We are looking among 10 crystals that contain lanthanum for one with a band gap of 2.21 eV, give or take 0.20 eV. Each candidate is calculated separately with PBE in GPAW 26.7.0. Structure relaxation was done first, with PBEsol, and the values here build on those structures.

Here is the mean atomic mass of every candidate, which we know beforehand.

<table>
<tr><th>candidate</th><th>structure</th><th>mean atomic mass (u)</th></tr>
<tr><td>LaScO3</td><td>P3m1</td><td>46.4</td></tr>
<tr><td>KLaSn2O6</td><td>P4/mmm</td><td>51.1</td></tr>
<tr><td>LaYH6O6</td><td>P-6</td><td>23.6</td></tr>
<tr><td>LaIr3SiGe</td><td>P6/mmm</td><td>136.0</td></tr>
<tr><td>KLaHfTiO6</td><td>Pmm2</td><td>50.0</td></tr>
<tr><td>LaLuAl2O6</td><td>Fm-3m</td><td>46.4</td></tr>
<tr><td>LaNi2Ge2</td><td>I4/mmm</td><td>80.3</td></tr>
<tr><td>LaScAl2O6</td><td>Fm-3m</td><td>33.4</td></tr>
<tr><td>LaMgAg2</td><td>Heusler</td><td>94.7</td></tr>
<tr><td>LaYAl2O6</td><td>R32</td><td>37.8</td></tr>
</table>

In earlier results for crystals that contain lanthanum, the band gap was mostly smaller where the mean atomic mass was higher. This tells us which candidate to try next.

First up is LaYH6O6, which gives 3.93 eV. Too high. We move to a higher mean atomic mass and take KLaSn2O6, with 51.1 u, which gives 1.58 eV. Since that is too low, we choose LaYAl2O6, with a lower mean atomic mass of 37.8 u, and obtain 4.59 eV. The linear estimate from the last two results is a mean atomic mass of about 48.3 u. Of those left, KLaHfTiO6 is nearest at 50.0 u: 2.31 eV. That is close enough to 2.21 eV. This crystal is the answer, and the search took four runs.